Among 11 crystals that contain nickel, we look for one with an elastic constant C11 of 354.49 GPa within 7.00 GPa. LDA calculations in CP2K handle one candidate after the other.

Each candidate already has a formation energy from earlier calculations. The table collects these values.

| candidate | structure | formation energy (eV/atom) |
|---|---|---|
| Co2NiTe4 | spinel | -0.140 |
| Ni3Ge | Cu3Au type | -0.310 |
| NiGe2 | fluorite | -0.131 |
| NiS | rock salt | -0.400 |
| Al2Ni | antifluorite | -0.454 |
| NiSnSb | half-Heusler | -0.010 |
| InNiSb | half-Heusler | -0.130 |
| Al2GaNi2 | P3m1 | -0.596 |
| NiSi2 | fluorite | -0.386 |
| NiO | R-3m | -0.795 |
| CoNiGe4 | R-3m | -0.149 |

Among crystals that contain nickel, a higher formation energy mostly goes with a lower elastic constant C11, according to earlier results. The search uses this to pick candidates. First, we calculate Al2Ni and obtain 212.05 GPa. To raise the value, the next candidate is NiO, with a lower formation energy of -0.795 eV/atom. It gives 353.50 GPa. This is the crystal the search looks for, so the search stops.